# Finding the pressure that gives Ti2AlN (P6_3/mmc) the wanted lattice parameter c

Using PBEsol in the unnamed code, I search for the pressure at which the lattice parameter c of Ti2AlN (P6_3/mmc) equals 13.394 Å, within 0.020 Å. I can only run the calculation at the following settings: 0, 5, 10 and 15 GPa.

A run at 10 GPa comes first, and it yields 13.287 Å. My result is too low at this point. Since pressure usually shortens the lattice parameters, the next setting should be 0 GPa. It gives 13.531 Å. Fitting a straight line through the two latest runs, I estimate 5.6 GPa. At 5 GPa, the closest setting available, the value is 13.400 Å. This result lies within the tolerance of the target value, so no further run is needed.